The biaxial strain in the (001) plane giving a density of 4.26 g/cm³ ± 0.01 g/cm³ for MnAl2O4 (spinel) is sought. Runs are made with r2SCAN in VASP. The available settings are limited to -2.4, -1.6, -0.8 and 0 %.

The first run is made at 0 %. Result: 4.18 g/cm³. The value so far is too low. Since stretching a crystal usually lowers its density, the next setting was taken on the side this indicates: -1.6 %, which gave 4.24 g/cm³. A straight line through the last two runs reaches the target at about -2.13 %. The nearest available setting, -2.4 %, gives 4.27 g/cm³. The value is within the tolerance, and the search was stopped here, after three runs.

The table below lists each run described above, in the sequence in which it was made.

| strain (%) | density (g/cm³) |
|---|---|
| 0 | 4.18 |
| -1.6 | 4.24 |
| -2.4 | 4.27 |